Among 13 crystals that contain nitrogen, I looked for a band gap of 0.86 eV to within 0.10 eV, calculating one candidate at a time with RPBE in GPAW. I used crystal structures that had already been relaxed with PBEsol.

The table gives the mean atomic mass of each candidate, which I knew beforehand:

\begin{tabular}{lrr}
\hline
candidate & structure & mean atomic mass (u) \\
\hline
YScGa2N4 & P3m1 & 41.17 \\
Si3C3N8 & P-6 & 16.60 \\
FeN & zinc blende & 34.93 \\
ScAlN2 & C2/m & 24.99 \\
Sr2TiBr2N2 & I4/mmm & 58.70 \\
ZrNbMoN3 & P2\_1/m & 53.68 \\
Fe3NiN & Pm-3m & 48.05 \\
Si3N4 & P31c & 20.04 \\
MgZr2N3Cl & P4/mmm & 40.60 \\
AlGa3In2N6 & P31m & 45.82 \\
YAlN2 & I4\_1/amd & 35.98 \\
Ta4Nb2N3 & Cm & 105.74 \\
Zr7WN8 & P-3m1 & 58.40 \\
\hline
\end{tabular}

To pick the next candidate, I leaned on a pattern seen in earlier results for crystals that contain nitrogen: where the mean atomic mass is higher, the band gap is mostly smaller.

First up is MgZr2N3Cl, with a band gap of 0.00 eV.

The value is too low, so the next candidate has a lower mean atomic mass: ScAlN2, at 24.99 u, giving 0.82 eV.

This is the crystal I was looking for, and the search ends after two runs.